Which of these 10 crystals that contain selenium has a band gap of 0.31 eV, within 0.05 eV? I calculated the band gap with PBE+D3(BJ) in GPAW, one candidate at a time. Structure relaxation was done earlier with PBEsol, and I kept those structures here.

For each candidate the mean atomic mass is already known and given here.

| candidate | mean atomic mass (u) |
|---|---|
| Mg2SeS (R-3m) | 39.9 |
| ZnIn2Se4 (I-4) | 87.3 |
| Zn2Cd2Hg2Se3S3 (Pc) | 90.8 |
| Cu3SbSe4 (I-42m) | 78.5 |
| Hg2SeS (Cc) | 128.1 |
| AlGaSe3 (Cm) | 66.7 |
| AlGaAg2Se4 (I-4) | 78.5 |
| AlGaIn2Se6 (P-6m2) | 80.0 |
| NaAgB2Se4 (I422) | 58.5 |
| MgZn2CdSe4 (Amm2) | 72.9 |

In earlier results for crystals that contain selenium, the band gap is mostly smaller when the mean atomic mass is higher. This trend guides the choice. The search starts at Mg2SeS, whose band gap is 2.00 eV. Since the result is above the target, I picked Zn2Cd2Hg2Se3S3, with a higher mean atomic mass of 90.8 u. Its result is 0.33 eV. Done: Zn2Cd2Hg2Se3S3 gives 0.33 eV, which is within tolerance, after two runs in total.